This protocol describes a search through 11 crystals that contain zinc for a band gap of 4.800 eV, within 0.080 eV. The candidates are calculated one by one with Quantum ESPRESSO 7.5 at the AM05 level. Before these calculations, all structures were relaxed with PBE.

For every candidate, the mean atomic mass is known beforehand. It is given in the following table.

| candidate | structure | mean atomic mass (u) |
|---|---|---|
| MgZn2CdTe4 | P3m1 | 97 |
| ZnO | rock salt | 41 |
| Ti4ZnCd | Cmmm | 62 |
| ZnCdPt2F12 | P-1 | 50 |
| MnZn3 | P6_3/mmc | 63 |
| Mg3ZnO4 | Pm-3m | 25 |
| ZnHgPt2F12 | P-1 | 55 |
| Zn4CdSe5 | I-4m2 | 77 |
| Zn2Ni3Pd3N2 | P4mm | 65 |
| MgZnF4 | Cmmm | 28 |
| Zn4CdS5 | I-4m2 | 53 |

Previous results for crystals that contain zinc suggest a rule we can use here: a higher mean atomic mass mostly comes with a smaller band gap. We pick candidates accordingly.

The first candidate is Ti4ZnCd. Its band gap comes out as 0.000 eV.

The value falls short of the target. A candidate with a lower mean atomic mass is MgZnF4 (28 u), and its result is 4.752 eV.

Hence this crystal is the one we set out to find, and the search ends.